# Determination of the pressure at which TaNbCN (Cm) attains a specified volume per atom

A value of the pressure is sought for which TaNbCN (Cm) has a volume per atom of 11.18 Å³, within 0.01 Å³. The volume per atom is calculated with PBE using VASP. Calculations are available only at the settings 0, 1.5, 3, 4.5 and 6 GPa.

The search is begun at 0 GPa, where 11.24 Å³ is found.

Because pressure lowers the volume per atom, a value that is too high indicates on which side the search should continue. Accordingly, 1.5 GPa is tried next, and 11.18 Å³ is obtained. The tolerance is met, and no further runs are needed. In all, two runs were made.